# Finding the biaxial strain in the (0001) plane that gives InAs (wurtzite) the mean nearest-neighbour distance we want

The question here is at which biaxial strain in the (0001) plane the mean nearest-neighbour distance of InAs (wurtzite) reaches 2.6768 Å, within 0.0030 Å. We'll answer it with PBE calculations in VASP 6.6.1. Keep in mind that the choices are -4.5, -3, -1.5 and 0 %. We can't do a run at any other setting.

First try: -1.5 %, which gives 2.6545 Å.
The value so far is too low, and we know that stretching a crystal usually moves its atoms apart. That points us to 0 %, which gives 2.6783 Å.
That lands inside the tolerance around the target of 2.6768 Å, so we stop.
To hit 2.6768 Å exactly, interpolation between the runs suggests about -0.09 %.